The question considered is which pressure brings the lattice parameter c of YC2 (I4/mmm) to 6.13 Å, with a tolerance of 0.01 Å. It is answered by PBE calculations in VASP. The search is restricted to the computed settings, namely 0, 3, 6 and 12 GPa.

The run at 3 GPa, the first of the series, gives 6.16 Å.

As pressure usually shortens the lattice parameters, and the value obtained so far was too high, the search continued with 12 GPa. The result was 6.07 Å.

A straight line through the last two runs reaches the target at about 6.0 GPa. The nearest available setting is 6 GPa, which gives 6.13 Å.

This is within the tolerance, and the search ends here.